At which pressure does BaMoO3 (cubic perovskite) reach a volume per atom of 11.951 Å³, within 0.060 Å³? We determine this by PET-MAD-S 1.6 calculations with UPET 0.3.1. For this question, only the settings 0, 5, 10, 15 and 20 GPa are open to us in the runs.

Run 1 is made at 15 GPa. Result: 12.217 Å³. Known from physics: pressure lowers the volume per atom. With the current value too high, the search moves to 20 GPa and obtains 11.970 Å³. Since this value is within the tolerance, we stop here, after two runs.